### A target Debye temperature among crystals that contain zinc

A Debye temperature of 167 K, within 10 K, is the target for a search among 10 crystals that contain zinc. Each candidate is calculated in turn with PBEsol in the unnamed plane-wave code. For every candidate, the mean atomic mass is available in advance, as listed here.

```
candidate            mean atomic mass (u)
Mg2ZnCd3Te6 (P31m)                    101
Zn2Cd4Te3S3 (C2)                       88
Mg3ZnSn2O8 (R-3m)                      36
HfZn2 (cubic Laves)                   103
MgZnCd2S4 (P3m1)                       55
ZnCdC2N4 (R-3m)                        32
Zn2SeS (P-4m2)                         60
TiZn4SiO8 (F-43m)                      33
Zn3CdAs8 (C222)                        76
ZnAg2SiSe4 (I-4)                       78
```

Among crystals that contain zinc, a higher mean atomic mass has mostly gone with a lower Debye temperature in earlier results. The choice of candidate is guided by this.

The Debye temperature of Zn3CdAs8, taken first, comes out as 258 K. As the last value lies above the target, Mg2ZnCd3Te6, with a higher mean atomic mass of 101 u, follows. It yields 171 K. The target of 167 K is met, so this is the crystal that was looked for.